## Screening films that contain thorium for one particular density of states near the Fermi level

Among 11 films that contain thorium, we look for a density of states near the Fermi level of 0.836 states/eV per atom, within 0.040 states/eV per atom. Calculations with r2SCAN in the unnamed code handle one candidate at a time.

Earlier calculations already give the mean nearest-neighbour distance of each candidate. The table below lists them.

```
candidate      crystal structure                    film  mean nearest-neighbour distance (Å)
Th4ZnAg(101)                   –  9 Å, Zn at the surface                                 3.05
ThRh2Si2(100)             I4/mmm                   4.1 Å                                 2.44
Th2SiGe(010)              Pmc2_1                  17.6 Å                                 2.89
ThPd(001)                   Pnma                   5.8 Å                                 2.83
ThAlRh(10-10)              P-62m                  18.4 Å                                 2.75
ThB12(001)                 Fm-3m                  11.3 Å                                 1.78
Th3Ge2(101)               P4/mbm                   5.5 Å                                 2.86
ThCoSi3(100)                I4mm                   6.2 Å                                 2.40
Th4CuAg(101)                   –  9 Å, Ag at the surface                                 2.96
ThSb2(100)                P4/nmm                  10.9 Å                                 3.11
ThReB4(010)                 Cmmm                  14.3 Å                                 2.03
```

Earlier results for films that contain thorium show a pattern. Those with a larger mean nearest-neighbour distance mostly have a higher density of states near the Fermi level. That helps steer the search.

1. The first candidate is ThPd(001). Its density of states near the Fermi level comes out at 1.373 states/eV per atom.
2. This is above the target. A candidate with a smaller mean nearest-neighbour distance should help, and ThCoSi3(100) has one, at 2.40 Å. Its result is 0.548 states/eV per atom.
3. Drawing a straight line through the last two results suggests a mean nearest-neighbour distance of about 2.55 Å. Next is ThRh2Si2(100), which comes nearest with 2.44 Å. It returns 0.856 states/eV per atom.

That makes this crystal the answer. It took three runs to find it.